The search covers 9 crystals of four elements. Sought: an elastic constant C12 of 117.84 GPa within 2.00 GPa, calculated with MACE-MPA-0 in MACE, one candidate per run. Known volume per atom per candidate, taken from previous calculations:

| candidate | structure | volume per atom (Å³) |
|---|---|---|
| Sr3Ti2RuO9 | P4/mmm | 12.4 |
| La6LuYO12 | R-3 | 17.6 |
| Hf4Hg3SnO12 | Im-3 | 13.4 |
| NbWSiC | R3m | 13.4 |
| BaFeCoAs2 | I-4m2 | 19.8 |
| GaCuSO | P3m1 | 15.5 |
| AlBiTeO2 | I4mm | 18.7 |
| InCoNi2Sb | P3m1 | 15.7 |
| CoNi4Pd8Pt3 | R3m | 14.2 |

Guide for the search: in crystals of four elements, earlier results pair a larger volume per atom mostly with a lower elastic constant C12.

1. Run 1: CoNi4Pd8Pt3. Result 142.56 GPa.
2. A larger volume per atom should lower the result. Candidate InCoNi2Sb (15.7 Å³) gives 117.72 GPa.

This crystal meets the target within tolerance, found after two runs. End of search.